# Finding the pressure that gives BPO4 (I-4) a target density

Which pressure brings the density of BPO4 (I-4) to 2.82 g/cm³, give or take 0.01 g/cm³? The answer comes from PET-OMat-S calculations in UPET. Results are available for 0, 1.5, 3 and 4.5 GPa, and nowhere in between.

The search opens with a run at 0 GPa, which gives 2.66 g/cm³. It is known that pressure raises the density. With the current value too low, the next setting is 1.5 GPa, and it gives 2.73 g/cm³. Following a straight line through the last two points, the target should be reached near 3.4 GPa. At 3 GPa, the closest available setting, the result is 2.80 g/cm³. Still short of the target, though in the right direction. Going on to 4.5 GPa gives 2.86 g/cm³. Neither 3 GPa nor 4.5 GPa gives a result within the tolerance, even though these neighbouring settings enclose the target of 2.82 g/cm³. The better of the two is 3 GPa, at 2.80 g/cm³. A linear estimate between them puts the target at about 3.5 GPa.